Which of the crystals that contain selenium has the wanted band gap?

Here the question was which of 12 crystals that contain selenium reaches a band gap of 2.7 eV, to within 0.1 eV. The candidates were done one after another with GLLB-SC in GPAW. Before these calculations, the structures were relaxed with PBE, which is a different method from the one used for the values here. What we did know from the start is the mean atomic mass of each crystal:

```
candidate      structure  mean atomic mass (u)
Pb6SeS5             C2/m                 123.5
ZnCd3SeS3           P3m1                  72.2
In2CdSe4             I-4                  94.0
Zn8SeS7               Pm                  51.7
GaBiSb2Se6            P1                  99.6
Ge6Sn3Te3SeS5       P31m                  78.6
Li2ZnSnSe4           I-4                  64.2
Pb6Se5S             C2/m                 139.2
GaTlTeSe          P4/mbm                 120.2
Mg4Se3S            Pm-3m                  45.8
CdPbSeS             P3m1                 107.7
GaPSe4               I-4                  69.4
```

Earlier results for crystals that contain selenium show that those with a higher mean atomic mass mostly have a smaller band gap. That gives a sensible way to choose which candidate to try.

The first candidate is ZnCd3SeS3, and its band gap comes out at 2.2 eV. Since the value falls short, the next candidate is Zn8SeS7, whose mean atomic mass of 51.7 u is lower. The result is 3.1 eV. The last two results, joined by a straight line, reach the target at a mean atomic mass near 60.8 u. Li2ZnSnSe4 is the nearest remaining candidate, at 64.2 u, and comes out at 2.8 eV. That is close enough to 2.7 eV, so the search stops with this crystal.